At which biaxial strain in the (0001) plane does TaSe2 (CdI2 type) attain a strain normal to the plane of -0.50 %, to within 0.10 %? This was determined from optB88-vdW calculations performed with SIESTA 5.4.2. Calculations are available only at the following settings: -2, -1, +1 and +2 %.

An initial calculation at -2 % yields 1.15 %.

Because a crystal that is stretched in a plane usually gets thinner across it, a value that is too high indicates on which side the target lies. The next run was therefore made at -1 % and yielded 0.46 %.

From a linear estimate based on the last two runs, the target should be reached near +0.4 %. The run at +1 %, the nearest available setting, gives -0.47 %.

The result is within the tolerance, so no further runs were required.